**Adjusting strain along [0001] under uniaxial stress to reach a target mean nearest-neighbour distance for Ti2AlW2C3 (P3m1)**

The aim is to find the strain along [0001] under uniaxial stress at which the mean nearest-neighbour distance of Ti2AlW2C3 (P3m1) reaches 2.2077 Å, within 0.0008 Å. This is determined with PET-OMAD-S calculations in UPET 0.3.1. Runs are available at -2, -1, 0, +1 and +2 % and at no intermediate or further settings.

The first run, at 0 %, gives 2.1993 Å.

It is known that stretching a crystal usually moves its atoms apart. With the current value too low, this points to +2 % as the next setting. The run gave 2.2076 Å. With 2.2076 Å at +2 %, the target is met after two runs.